We want the minimum direct gap of WMoO6 (Pmc2_1) at 2.27 eV, within 0.01 eV. Calculations with rVV10 in the unnamed plane-wave code tell us which strain along [010] under uniaxial stress achieves this. Here the calculation accepts only a few settings, namely -0.5, 0, +0.5 and +1 %.

We begin at 0 %, which gives 2.37 eV. Too high. With only one run we lack a direction, so we calculate at +1 % and find 2.55 eV. A linear estimate from the last two runs points to about −0.56 %. We run at −0.5 %, the closest setting we have, and get 2.27 eV. That value lies close enough to the target, 2.27 eV, and we stop after three runs.